This search asks which of 10 crystals of space group R-3m has a maximum atomic spin moment of 2.7 μB to within 0.1 μB. Candidates are calculated one by one with LDA, using GPAW. All calculations start from structures relaxed with PBEsol.

Here are the densities of states near the Fermi level of the candidates, from calculations done before.

| candidate | DOS within 0.2 eV of the Fermi level (states/eV per atom) |
|---|---|
| Ni5Cu3 | 1.27 |
| Hf2FePt3 | 0.95 |
| Co5Cu3 | 1.12 |
| Co3Pb2 | 1.48 |
| FeCoS2 | 1.04 |
| Mn2GaNi4Pb | 0.63 |
| CoRu | 1.39 |
| Nb2FePt3 | 1.35 |
| Fe2SeO | 0.89 |
| Mn2Co3S2 | 0.81 |

Among crystals of space group R-3m, a higher density of states near the Fermi level has in earlier results mostly gone with a smaller maximum atomic spin moment, and we use this to pick the next candidate.

The first candidate is Co3Pb2, and its maximum atomic spin moment comes out as 1.1 μB. The result is below the target. Next is FeCoS2, with a lower density of states near the Fermi level of 1.04 states/eV per atom, which gives 2.7 μB. This crystal is the one we were looking for.